Among 10 crystals that contain tin, I searched for the one whose longitudinal speed of sound is 3.156 km/s, with a tolerance of 0.100 km/s. I calculated the longitudinal speed of sound for each candidate in turn using MACE-MPA-0 in MACE.

For each candidate, the volume per atom is known from earlier calculations, as shown in the following table.

| candidate | structure | volume per atom (Å³) |
|---|---|---|
| NiAuSn8 | C222 | 24.714 |
| SrSn3 | Cu3Au type | 28.988 |
| ZrWSn2S8 | C2/m | 23.284 |
| SrSn2PbO6 | Fm-3m | 13.904 |
| InSnPS6 | R3 | 21.265 |
| ZrTiSiSnO8 | P-1 | 11.052 |
| NbGe2Sn | P-4m2 | 27.699 |
| Zr2CoAuSn2 | R3m | 21.112 |
| ZnCdSn2Sb4 | Ama2 | 34.158 |
| Ba4Sn5PbO15 | P4/mmm | 14.523 |

My choice was guided by a trend in earlier results for crystals that contain tin: those with a larger volume per atom mostly have a lower longitudinal speed of sound.

For NbGe2Sn, the first candidate, I got a longitudinal speed of sound of 3.439 km/s. The value was too high. I therefore picked SrSn3, with a larger volume per atom of 28.988 Å³, and got 3.091 km/s. I took this crystal as the answer, having made two runs.